Calculations with PBE in GPAW 26.7.0 were used to locate the biaxial strain in the (110) plane at which the mean nearest-neighbour distance of ZrNbN2 (P4/mmm) came to 2.22 Å, within 0.01 Å. Only the settings -3.6, -2.4, -1.2 and 0 % were available for the calculations.

At 0 %, the initial run resulted in 2.25 Å. The next step followed from the fact that stretching a crystal usually moves its atoms apart. Given that the value so far was too high, -2.4 % was evaluated and produced 2.19 Å. A linear estimate based on the last two runs gave about -1.2 %, and the next calculation was made at the nearest setting, -1.2 %. It gave 2.22 Å. The target was met at -1.2 %, with 2.22 Å, after three runs.